At what share of Li replaced by La does the lattice parameter a of LiAg (CsCl type) reach 3.125 Å, within 0.030 Å? Calculations with PET-OMAD-S in UPET were used to find out. Calculations are available only at the following settings: 0, 25, 75 and 100 %.

Starting from 75 %, the first result is 3.684 Å. The value is above the target. With only one point the direction is not yet known, so we tried 100 % next and got 3.766 Å. Since the value moved away from the target, the next run was made at 25 %, on the other side. The result is 3.407 Å. The direction was right, but the step fell short. The next run, at 0 %, gives 3.107 Å. This is within the tolerance of the target, so the search stops here after four runs. To hit 3.125 Å exactly, interpolation between the runs suggests a setting of about 1.5 %.